Finding the share of Al replaced by Ga that gives LiAlO2 (P3m1) a chosen mean nearest-neighbour distance

The aim is to find the share of Al replaced by Ga at which the mean nearest-neighbour distance of LiAlO2 (P3m1) reaches 1.804 Å, within 0.003 Å. Calculations with PBE in ABINIT answer this. Only the settings 0, 33.3, 66.7 and 100 % are accessible in the calculations.

A first calculation is made at 33.3 %. It yields 1.796 Å.

The first value falls below the target. A second run at 66.7 % is needed to find the direction, and it gives 1.810 Å.

The target of 1.804 Å lies between the results for 33.3 % and 66.7 %. These two settings are neighbours among those available. Neither result lies within the tolerance. The closer of the two is 66.7 %, with 1.810 Å. A straight line between the two results reaches the target at about 52 %.